For 10 films that contain tin, the task is to find one whose ionisation energy equals 5.815 eV within 0.100 eV, by calculating the ionisation energy of single candidates in VASP with PBE. Earlier calculations provide the band gap for every candidate, as shown below.

\begin{tabular}{lrrr}
\hline
candidate & crystal structure & film & band gap (eV) \\
\hline
BaSn2PbO6(100) & I-42m & 11.7 Å & 0.9 \\
GeSnTeS(010) & Cm & 6.3 Å & 0.5 \\
SiSn3(11-20) & R3m & 9.0 Å, H-capped & 0.7 \\
HfSn3O8(010) & Cmmm & 6.9 Å & 1.7 \\
CdSnTe3(11-20) & R3m & 8.9 Å & 0.7 \\
Mg2Sn2As3P(11-20) & – & 9 Å, P at the surface & 0.6 \\
Si4GeSn(11-20) & P3m1 & 8.1 Å, H-capped & 1.2 \\
La2SnS5(100) & Pbam & 7.9 Å & 1.0 \\
GeSnO4(010) & P2\_1/c & 7.5 Å & 1.1 \\
Si2Sn(11-20) & P3m1 & 6.2 Å, H-capped & 1.5 \\
\hline
\end{tabular}

Earlier results for films that contain tin show that those with a larger band gap mostly have a higher ionisation energy. This is used to guide the choice of candidates.

A first calculation for CdSnTe3(11-20) gave an ionisation energy of 4.791 eV. As the last result is too low, La2SnS5(100), with a larger band gap (1.0 eV), was calculated next and gave 6.196 eV. Joining the last two results by a straight line, the target corresponds to a band gap of approximately 0.9 eV. The calculation for BaSn2PbO6(100), the nearest remaining candidate at 0.9 eV, gave 5.774 eV. With this result inside the tolerance, the search among the crystals was concluded after three runs.